Selecting from films with (010) faces by ionisation energy

We look for a crystal among 14 films with (010) faces whose ionisation energy is 4.6 eV, to within 0.1 eV. Each candidate is calculated in turn with PBEsol, using GPAW 26.7.0. Previous calculations have established the mean nearest-neighbour distance of each candidate. These values are collected here.

```
candidate        crystal structure                    film  mean nearest-neighbour distance (Å)
Mg2SeS(010)                   Pmmn                   5.3 Å                               2.5724
CaCl2(010)                    Pnnm                  16.0 Å                               2.6890
Cd5Te4Se(010)                  R3m                   6.8 Å                               2.7095
Al2InP3(010)                  Imm2                   5.9 Å                               2.3794
MgZn3O4(010)                  Amm2                  11.7 Å                               1.9059
Cd2SnO4(010)                  Pbam                  14.9 Å                               2.1063
TaVO5(010)                  P2_1/m                   3.7 Å                               1.7595
AlInP2(010)                     Cm                  10.0 Å                               2.3938
In6AsP5(010)                    Cm                  18.8 Å                               2.5372
AgAuSe2(010)                     –  8 Å, Ag at the surface                               2.4851
Ge2BiSbTe5(010)                 Cm                  12.1 Å                               2.8136
Nb2O5(010)                    Pmmn                  12.9 Å                               1.8449
ZnCdSe2(010)                Pmc2_1                   7.2 Å                               2.4794
PdSeS(010)              P2_12_12_1                   5.8 Å                               2.2722
```

Among films with (010) faces, a larger mean nearest-neighbour distance has mostly gone together with a lower ionisation energy in earlier results. The search uses this as a guide.

Starting with ZnCdSe2(010), we obtain an ionisation energy of 5.6 eV. This is too high, so a crystal with a larger mean nearest-neighbour distance is next: Ge2BiSbTe5(010), whose mean nearest-neighbour distance is 2.8136 Å. It gives 4.6 eV. This crystal is the one sought, and the search ends with two runs in total.